### Which biaxial strain in the (001) plane brings TaWMo (Fmm2) to the wanted strain normal to the plane?

We calculate the strain normal to the plane of TaWMo (Fmm2) with PBE in VASP at several values of the biaxial strain in the (001) plane, and stop when it reaches −2.5 % within 0.3 %. At present the workflow accepts just the settings -3, -1.5, +1.5 and +3 %.

The first run, at +1.5 %, gives −1.3 %.

The last run leaves the value too high. It is known that a crystal that is stretched in a plane usually gets thinner across it. Accordingly, the next run takes +3 %, giving −2.7 %.

This falls within the tolerance, which completes the search in two runs.

By interpolation, the setting for exactly −2.5 % is about +2.79 %.